The share of O replaced by N at which Si3SnO8 (C2/m) reaches a target gap between filled and empty levels

The question here is which share of O replaced by N sets the gap between filled and empty levels of Si3SnO8 (C2/m) to 3.056 eV, within 0.100 eV, and we answer it with PBE calculations in VASP. Calculations are possible at 0, 4.17, 6.25 and 12.5 % and at no intermediate or further settings.

Our first run uses 12.5 % and returns 0.792 eV. A first result below the target at the outermost setting leaves only one direction open. The search therefore turns to 4.17 % and finds 1.243 eV.

Continuing in the same direction, we calculate at 0 % and get 3.053 eV. The value falls within the tolerance, and the search concludes here.